Calculations with PET-OMAD-S in UPET determine at which pressure the mean nearest-neighbour distance of TiTa2NbRu4 (Cmmm) reaches 2.651 Å within 0.002 Å. Calculations are available only at 0, 4, 8 and 16 GPa.

The first run, at 0 GPa, gives 2.665 Å. The value so far is too high. Since pressure usually brings the atoms closer together, the next setting is 8 GPa, which gives 2.638 Å. A straight line through the last two runs reaches the target at about 4.1 GPa. The nearest available setting, 4 GPa, gives 2.651 Å. This is within tolerance: 4 GPa gives 2.651 Å, found in three runs.

The following table collects all runs from the preceding description, in the order in which they were made.

| pressure (GPa) | mean nearest-neighbour distance (Å) |
|---|---|
| 0 | 2.665 |
| 8 | 2.638 |
| 4 | 2.651 |